# Finding a target band gap within crystals that contain magnesium

The question is which of 11 crystals that contain magnesium reaches a band gap of 1.747 eV, within 0.100 eV. I compute the candidates one by one with PBE in CP2K 2026.2. The geometries used here had been relaxed with LDA in advance. Each candidate's mean atomic mass is known beforehand and appears below.

```
candidate	mean atomic mass (u)
MgZnO2 (P4/mmm)	30.42
Mg3Al4 (C2/m)	25.83
Sr2MgWO6 (I4/m)	47.94
MgAg4Pt4Pb3 (Pmm2)	154.81
MgZnO2 (Cm)	30.42
Mg3Ag4Pt4Pb (Pmm2)	124.33
MgGeO3 (R-3)	28.99
MgTi2O5 (Cmcm)	25.00
Mg3Zr3Tl2 (Amm2)	94.42
MgAgPt (Imma)	109.08
Mg3Cd5S8 (Pm)	55.72
```

My choice was guided by earlier results for crystals that contain magnesium. In these, a higher mean atomic mass mostly comes with a smaller band gap. I start with Mg3Ag4Pt4Pb, whose band gap comes out at 0.000 eV. The result is too low. I move to a lower mean atomic mass and try Mg3Cd5S8 (55.72 u), which gives 1.840 eV. It matches the target of 1.747 eV, so the search ends with this crystal.